The aim is to find the pressure at which Si2Bi2O (I4/mmm) has a mean nearest-neighbour distance of 2.0981 Å, to within 0.0020 Å. Calculations use PBE in VASP. The choice of setting is limited to 0, 1, 2 and 3 GPa.

First run: 0 GPa, giving 2.1364 Å.

The current result is too high. It is known that pressure usually brings the atoms closer together. This points to 1 GPa, which gives 2.1225 Å.

From a straight line through the last two points, the target lies at about 2.8 GPa. The run at 3 GPa gives 2.0977 Å.

That is close enough to 2.0981 Å. No further runs are needed.